Using LDA in GPAW 26.7.0, candidates from 11 crystals of space group F-43m are calculated one after another until one has a volume per atom of 13.04 Å³, within 0.40 Å³.

The candidates and their known mean atomic masses:

```
candidate,mean atomic mass (u)
TiTaRuW,128.43
TiInFeCo,69.37
Si7GeC8,22.83
TaNbRuW,139.69
Li2InAu,81.42
NbMnAlCo,58.44
TiCo4Mo,63.26
HfSiO4,45.10
TiAlIrW,112.73
BaCdFeH6,34.63
LuScGaAu,121.65
```

Guide for crystals of space group F-43m, from earlier results: a higher mean atomic mass mostly comes with a larger volume per atom.

The search starts with BaCdFeH6, which gives 10.20 Å³. That is too low, so a crystal with a higher mean atomic mass is next: TiCo4Mo, at 63.26 u. It gives 11.39 Å³. The last two results, on a straight line, call for a mean atomic mass near 102.96 u. TiAlIrW comes closest with 112.73 u and gives 14.22 Å³. A straight line through the last two results puts the target at a mean atomic mass of about 92.10 u. Of those left, Li2InAu comes nearest (81.42 u) and gives 16.06 Å³. This runs against the rule of thumb: Li2InAu lands further from the target. Mean atomic mass is not the only factor. Since the result is too high, a candidate with a lower mean atomic mass was selected, namely TiInFeCo (69.37 u), which gives 12.88 Å³. That matches the target of 13.04 Å³, so this is the crystal sought. The search ends after five runs.